For NaF (rock salt), the question is which biaxial strain in the (111) plane brings the minimum optical phonon frequency to 220.3 cm⁻¹ within 2.0 cm⁻¹. Calculations with PBE in VASP were used to find out. Only a fixed set of settings was available for the calculations, namely -2, -1, +1 and +2 %, so the answer has to be one of these.

The first run, at -2 %, gives 242.2 cm⁻¹. The first run used the setting at one end of the available range, and the value it gave was too high. This meant that only the settings on one side of it were left to try, so the next run used -1 %, which gave 235.8 cm⁻¹.

The last two runs, joined by a straight line, point to about +1.4 %. At +1 %, the closest setting to that, the value is 219.9 cm⁻¹. Since this is within the tolerance, the search stopped at this point, having taken three runs.